Among 12 crystals that contain sulfur, we want the one that reaches a minimum direct gap of 1.09 eV, within 0.03 eV. We compute the minimum direct gap with PBE+D3(BJ) in the unnamed plane-wave code, one crystal after another. From earlier calculations we already have the volume per atom of each candidate, and we put them in a table.

```
candidate,structure,volume per atom (Å³)
MoS2,2H-MoS2 type,17.31
MgS,rock salt,17.13
ZrS2,CdI2 type,21.81
SnS,GeS type,23.77
WS2,2H-MoS2 type,17.43
PbS,Cmcm,25.50
MoS2,P6_3/mmc,17.30
MoS2,3R-MoS2 type,17.21
GeS,GeS type,21.37
SnS2,CdI2 type,22.57
GaS,P6_3/mmc,21.56
HfS2,CdI2 type,21.65
```

Here the volume per atom helps us. For crystals that contain sulfur, earlier results show that a larger volume per atom mostly means a smaller minimum direct gap, so we pick candidates accordingly.

Our first calculation, for GeS, gives a minimum direct gap of 1.26 eV.

The result is above the target, so we go for a larger volume per atom. With ZrS2, at 21.81 Å³, we get 1.41 eV.

With ZrS2, we move further from the target instead of closer. So volume per atom doesn't decide everything, and we go on. Since we're above the target, we try SnS2, with its larger volume per atom of 22.57 Å³. It gives 1.70 eV.

The result for SnS2 moves away from the target, against the rule of thumb, so volume per atom is not all that matters. We keep searching. Since we're above the target, we try PbS, with its larger volume per atom of 25.50 Å³. It gives 1.09 eV.

So this is the crystal we are looking for, and we stop after four runs.